Here we're looking for the pressure that gives K6ZnSe4 (P6_3mc) a lattice parameter c of 7.769 Å, within 0.010 Å. The calculations are done with PBE in VASP. The runs are limited to 0, 0.5, 1 and 1.5 GPa, with nothing in between.

At 1 GPa, the result is 7.846 Å.

So far the result is too high. The physics helps here: pressure usually shortens the lattice parameters. Following that, we pick 1.5 GPa, which comes out at 7.763 Å.

So we're within the tolerance, and that ends the search.

Between the runs, exactly 7.769 Å would fall at approximately 1.464 GPa, by interpolation.